The question is which biaxial strain in the (100) plane brings the band gap of Cd8Te6SeS (Pmm2) to 0.65 eV, within 0.01 eV. It is answered with PBE in SIESTA 5.4.2. Values are available at -1, -0.5, 0, +0.5 and +1 %. Other settings have no entries.

At −0.5 %, the first run gives 0.60 eV.

The result is below the target. A second run at −1 % shows the direction. It gives 0.65 eV. This is within the tolerance. The search ends here.